Among 11 crystals that contain nitrogen, we look for one with a Debye temperature of 550.14 K within 20.00 K, calculating candidates one at a time with PBEsol in VASP 6.6.1. Previously calculated volumes per atom of the candidates are given in the table below.

```json
[
  {"candidate": "AgAsN2", "structure": "I-42d", "volume per atom (Å³)": 12.7},
  {"candidate": "ZrHf3N4", "structure": "C2/m", "volume per atom (Å³)": 11.4},
  {"candidate": "Ti2SiGeN4O2", "structure": "P1", "volume per atom (Å³)": 14.7},
  {"candidate": "Al2GaB3N6", "structure": "Cm", "volume per atom (Å³)": 8.2},
  {"candidate": "HfGe5N8", "structure": "R-3m", "volume per atom (Å³)": 10.6},
  {"candidate": "Sc4InN5", "structure": "C2/m", "volume per atom (Å³)": 11.5},
  {"candidate": "AlB2N3", "structure": "I-4m2", "volume per atom (Å³)": 7.3},
  {"candidate": "Sr2HN", "structure": "R-3m", "volume per atom (Å³)": 19.3},
  {"candidate": "Ta3NbN4", "structure": "C2", "volume per atom (Å³)": 10.7},
  {"candidate": "HfTi2MoN4", "structure": "Pmm2", "volume per atom (Å³)": 9.9},
  {"candidate": "ZrHfCN", "structure": "P3m1", "volume per atom (Å³)": 12.1}
]
```

The choice uses the trend found earlier for crystals that contain nitrogen: a larger volume per atom mostly comes with a lower Debye temperature. For the first candidate, HfGe5N8, the Debye temperature is 650.67 K. Being too high, the result calls for a larger volume per atom. ZrHf3N4, with 11.4 Å³, gives 540.03 K. This crystal matches the target of 550.14 K within tolerance and is the one sought, found after two runs.